### Finding the strain along [001] under uniaxial stress at which RbCaIBr2 (Pmma) reaches a chosen band gap

We wish to determine the strain along [001] under uniaxial stress that brings the band gap of RbCaIBr2 (Pmma) to 4.427 eV, to within 0.010 eV. The calculations are made in GPAW with HSE06@PBE. The geometry of each crystal was fixed in advance by a relaxation with PBE. The available settings are limited to -2.4, -1.2, 0, +1.2 and +2.4 %, and the answer must be sought among these.

At -1.2 %, the calculated value is 4.460 eV. We are above the target, and from one result we cannot yet tell the direction. We therefore calculate at -2.4 % as well, with the result 4.501 eV. The last two runs define a straight line, which crosses the target at approximately -0.2 %. At the nearest available setting, 0 %, we obtain 4.409 eV. At this stage we have tried the neighbouring settings -1.2 % and 0 %. The target of 4.427 eV lies between their results, but neither falls within the tolerance, so the search stops here. The nearest result belongs to 0 % and equals 4.409 eV. A linear estimate places the target at roughly -0.4 %.

Each run mentioned in this section appears in the table below, in chronological order.

```
strain (%),band gap (eV)
-1.2,4.460
-2.4,4.501
0,4.409
```